## Matching a required density among crystals that contain antimony

Calculations with PET-OMAD-S+D3(BJ) in UPET, made for one candidate at a time, are to find which of 15 crystals that contain antimony has a density of 4.701 g/cm³, within 0.100 g/cm³. The following table gives the known mean atomic mass of every candidate.

```
candidate     structure  mean atomic mass (u)
Sb2Te2S             R3m                106.16
Bi2Sb2Te3Se3        R3m                128.12
Al4SbAs3          P-43m                 56.81
IrSbTe           Pca2_1                147.19
Ga5SbAs4             Cm                 77.01
InAlSb2          Pmn2_1                 96.33
Al2SbP              R3m                 51.67
In7Sb2As5           R3m                101.56
Al2GaSb3           P3m1                 81.49
Sb4Te3Se2S           Cm                105.98
GaIn4Sb2As3          Cm                 99.73
AlIn3Sb3As          R3m                101.46
ScBi2SbS6           R3m                 77.70
Al3InSb2As2        Fmm2                 73.64
Al4Sb3As          P-43m                 68.52
```

For crystals that contain antimony, previous results indicate that the density is mostly higher where the mean atomic mass is higher. The search uses this to select candidates.

The calculation for the first candidate, Sb2Te2S, yields 6.536 g/cm³.

Since the value is too high, Al2GaSb3 is chosen next for its lower mean atomic mass of 81.49 u. It yields 4.838 g/cm³.

A straight line through the last two results puts the target at a mean atomic mass of about 79.50 u. Among the crystals left, ScBi2SbS6 comes nearest, with 77.70 u, and it gives 5.740 g/cm³.

The result for ScBi2SbS6 moved away from the target, against the rule of thumb, so the mean atomic mass is not all that counts. The search goes on. To bring the value down, a crystal with a lower mean atomic mass is needed. Al4Sb3As, with 68.52 u, gives 4.274 g/cm³.

A linear estimate from the last two results places the target near a mean atomic mass of 71.19 u. The closest remaining candidate is Al3InSb2As2, at 73.64 u, which yields 4.657 g/cm³.

With 4.657 g/cm³, Al3InSb2As2 meets the target of 4.701 g/cm³. The search took five runs.